A series of PET-OMat-S calculations with UPET was used to identify the share of Se replaced by S at which the mean nearest-neighbour distance of TlSe (I4/mcm) comes to 2.8024 Å, within 0.0060 Å. Calculations are available only at the following settings: 0, 25, 50, 75 and 100 %.

We began at 50 %, which yields 2.8479 Å.

As the result lies above the target and a single run does not indicate which way to proceed, we tried 100 %, which gives 2.8054 Å.

This agrees with the target of 2.8024 Å within the tolerance, and the search ends after two runs.